Si7Ge3 (Imm2): finding the right pressure for a target lattice parameter a

Task: tune the pressure until Si7Ge3 (Imm2) has a lattice parameter a of 3.8642 Å, within 0.0040 Å. All runs are Tersoff in LAMMPS 22 Jul 2025. The available settings are limited to 0, 2, 4 and 6 GPa, and the answer must be sought among these.

First run at 0 GPa: 3.8937 Å.

The value so far is too high. Since pressure usually shortens the lattice parameters, the next run uses 2 GPa, which gives 3.8669 Å.

Close enough to 3.8642 Å, so we're done.